# A crystal with the chosen band gap among crystals that contain magnesium

Of 10 crystals that contain magnesium, I want the one whose band gap is 3.40 eV, within 0.10 eV. Calculations with PBE in VASP 6.6.1 are done for one candidate at a time. Earlier calculations already give the mean nearest-neighbour distance for every candidate. These values are collected in the following table.

```
candidate       structure  mean nearest-neighbour distance (Å)
Ba3Mg2Hf3As10        Amm2                                2.695
MgZnCd2S2O2          Amm2                                2.147
MgPb2Se3            P-3m1                                2.952
Mg4As2BrCl           P2/m                                2.737
Mg2Pb4SeS5           P3m1                                2.666
Mg3Sn          Cu3Au type                                3.174
Mg3Cd3TeS5           P31m                                2.534
BaSr2MgSi2O8        P-3m1                                1.870
MgAu2SnSe4           C2/m                                2.676
Mg2ZnCdTe4            R3m                                2.773
```

The choice is guided by earlier results for crystals that contain magnesium. In these, crystals with a larger mean nearest-neighbour distance mostly have a smaller band gap. First candidate: Mg4As2BrCl, with a band gap of 0.68 eV. The result is below the target. I turn to a crystal with a smaller mean nearest-neighbour distance, MgZnCd2S2O2 (2.147 Å), which gives 1.09 eV. That is too low, so the next candidate should have a smaller mean nearest-neighbour distance: BaSr2MgSi2O8, with 1.870 Å. It gives 4.75 eV. Summary after three runs: the search found no crystal. With 3.40 eV as the target, the search rule and the results in hand place the wanted mean nearest-neighbour distance between 1.870 Å and 2.147 Å, and no remaining candidate has a value there. The closest result was 4.75 eV, for BaSr2MgSi2O8.